Using PBEsol in VASP 6.6.1, we search for the share of Mg replaced by Zn at which the lattice parameter a of MgO (rock salt) equals 4.2736 Å to within 0.0030 Å. We should keep in mind that runs are possible only at 0, 25, 50, 75 and 100 %.

Starting at 50 %, we obtain 4.2450 Å. We are below the target and need a second point to see which way to go. At 100 % the calculation gives 4.2743 Å.

This meets the target of 4.2736 Å within the tolerance, which brings the search to an end. To reach exactly 4.2736 Å, interpolation between the runs indicates a setting of about 98.8 %.